Biaxial strain in the (010) plane needed to reach a target density for CoPd (Pmmn)

Goal: find the biaxial strain in the (010) plane at which CoPd (Pmmn) has a density of 10.33 g/cm³ within 0.01 g/cm³, using PET-OMat-S calculations in UPET. Sampling is restricted to -0.75, 0, +0.75 and +1.5 %, with nothing in between.

With 0 % as the starting point, the value is 10.29 g/cm³.

The value so far is too low. Since stretching a crystal usually lowers its density, the next run moves to −0.75 %, which gives 10.33 g/cm³. The target of 10.33 g/cm³ is met within the tolerance, and the search is complete after two runs.